The pressure at which Al2CoAg (Heusler) reaches a target mean nearest-neighbour distance

At which pressure does the mean nearest-neighbour distance of Al2CoAg (Heusler) reach 2.5970 Å, within 0.0030 Å? r2SCAN calculations in VASP answer this. Only 0, 2.5, 5, 7.5 and 10 GPa are available as settings for the runs.

A first run at 5 GPa returns 2.5760 Å. We know that pressure usually brings the atoms closer together. With the current value too low, this points to 0 GPa, which yields 2.6029 Å. The target lies between the results at 0 GPa and 5 GPa, so we run at 2.5 GPa, between them. It gives 2.5889 Å. The search ends without a match. Settings 0 GPa and 2.5 GPa lie next to each other and enclose the target 2.5970 Å, yet both miss the tolerance. We report 0 GPa as the closest, at 2.6029 Å, and estimate by linear interpolation that the target corresponds to about 1.1 GPa.